To find which of 10 crystals that contain oxygen reaches a shear modulus of 88.3 GPa within 2.0 GPa, the candidates are calculated one after another with SevenNet at the SevenNet-0 level.

Previous calculations have established the formation energy for each candidate, and the table that follows gathers these results.

```json
[
  {"candidate": "PbAs2O6 (P-31m)", "formation energy (eV/atom)": -1.31},
  {"candidate": "HfO2 (fluorite)", "formation energy (eV/atom)": -3.51},
  {"candidate": "Sc2TaNbO8 (Pmmm)", "formation energy (eV/atom)": -3.10},
  {"candidate": "Sc2In4O9 (Cm)", "formation energy (eV/atom)": -2.17},
  {"candidate": "ScAlO3 (R3m)", "formation energy (eV/atom)": -3.29},
  {"candidate": "HfZn2SiO6 (P2_1/c)", "formation energy (eV/atom)": -2.33},
  {"candidate": "AlGa3O6 (R3)", "formation energy (eV/atom)": -2.15},
  {"candidate": "TiGeO3 (cubic perovskite)", "formation energy (eV/atom)": -1.97},
  {"candidate": "HfZn2SnO6 (R3)", "formation energy (eV/atom)": -2.11},
  {"candidate": "Zr6Al2CO (C2/m)", "formation energy (eV/atom)": -0.90}
]
```

Among crystals that contain oxygen, earlier results indicate that a higher formation energy mostly goes together with a lower shear modulus, which served as a guide in selecting the next candidate.

Calculated first, HfO2 has a shear modulus of 105.7 GPa.

Too high a result leads next to ScAlO3, whose formation energy of -3.29 eV/atom is higher, and the calculation gives 88.5 GPa.

This crystal is therefore the one that was sought, and the search ended there.